**Adjusting biaxial strain in the (110) plane to reach a chosen volume per atom in Zr3HfO8 (I-42m)**

Goal: a volume per atom of 10.953 Å³ (within 0.020 Å³) for Zr3HfO8 (I-42m), to be reached by adjusting the biaxial strain in the (110) plane. All runs used PBEsol in the unnamed plane-wave code. Only the settings -1.5, -0.75, 0, +0.75 and +1.5 % were available for runs.

The first run, at 0 %, gave 11.054 Å³. So far the result was too high. It is known that stretching a crystal usually gives it more volume. On that basis -1.5 % was chosen next. It gave 10.855 Å³. The last two results, joined by a straight line, put the target near -0.76 %. The next run was at -0.75 %, the closest available, and gave 10.954 Å³. The result lay within the tolerance, so the search stopped there.